At which strain along [010] under uniaxial stress does the transverse strain of Co2IrRu (C2/m) reach -0.158 %, within 0.030 %? This is determined here through PET-OMat-S calculations in UPET 0.3.1. Only the settings -1.6, -0.8, +0.8 and +1.6 % are accessible to the calculations.

Starting at +1.6 %, the value obtained is -0.334 %. At this stage the result is too low. It is known that a crystal that is stretched in one direction usually shrinks across it. The search therefore moves to +0.8 %, where the value is -0.166 %. With this result inside the tolerance, the search stops.